Candidates: 11 crystals that contain titanium. Target: a density of 7.4 g/cm³, within 0.2 g/cm³. Method r2SCAN, code VASP, one candidate per run.

Known values of mean atomic mass for the candidates:

| candidate | mean atomic mass (u) |
|---|---|
| Ti2Cr2C3 (C2/m) | 33.7 |
| TiRu2Sn (Heusler) | 92.2 |
| TiSiO4 (Pmmm) | 23.3 |
| TiVSi4 (P2/c) | 35.2 |
| TiNbRe2 (C2/m) | 128.3 |
| TiMo (P4/nmm) | 71.9 |
| TiMoSiGe (P3m1) | 61.1 |
| TiO2 (C2/m) | 26.6 |
| ZrTiSnPb3O9 (Pm) | 68.2 |
| Hf2TiMoO8 (Pmm2) | 52.4 |
| Ti2W (Cmcm) | 93.2 |

Among crystals that contain titanium, a higher mean atomic mass mostly goes with a higher density, according to earlier results. The search uses this.

First calculated: TiSiO4, at 4.2 g/cm³.

To bring the value up, TiMoSiGe is taken next, with a higher mean atomic mass of 61.1 u. It gives 6.6 g/cm³.

A straight line through the last two results puts the target at a mean atomic mass of about 73.7 u. Of the remaining candidates, TiMo comes nearest, with 71.9 u. It gives 7.4 g/cm³.

This crystal meets the criterion, so no further candidates are checked.